### Matching a target Debye temperature among crystals that contain zinc

Calculations with SevenNet-0 in SevenNet were made for one candidate after another, to find among 11 crystals that contain zinc one with a Debye temperature of 360 K within 10 K. The table below gave the known mean atomic mass of each candidate.

| candidate | mean atomic mass (u) |
|---|---|
| ZnCd4Te4Se (R3m) | 110.44 |
| ZnCd2HgS4 (P1) | 77.38 |
| Zn3O4 (Fd-3m) | 37.16 |
| Zn2CuGeO4 (R3m) | 41.37 |
| BaZn (CsCl type) | 101.36 |
| YZnGaO4 (R3m) | 41.14 |
| ZnCd3Se4 (P-43m) | 89.81 |
| MgZn5O6 (R3) | 37.27 |
| MgZn4O5 (I-4m2) | 36.58 |
| ScZn3InO6 (R3m) | 41.08 |
| Zn2In2O5 (P6_3/mmc) | 48.93 |

The choice of candidates followed earlier results for crystals that contain zinc, in which a higher mean atomic mass mostly came with a lower Debye temperature. The first candidate, ZnCd2HgS4, gave a Debye temperature of 207 K. The result fell short of the target, and ScZn3InO6, whose mean atomic mass was 41.08 u, was chosen for its lower mean atomic mass. It gave 413 K. The linear estimate from the last two results pointed to a mean atomic mass of about 50.42 u, and Zn2In2O5, whose mean atomic mass was 48.93 u, came closest of the remaining crystals. It gave 366 K. With this result, the crystal that had been sought was found after three runs.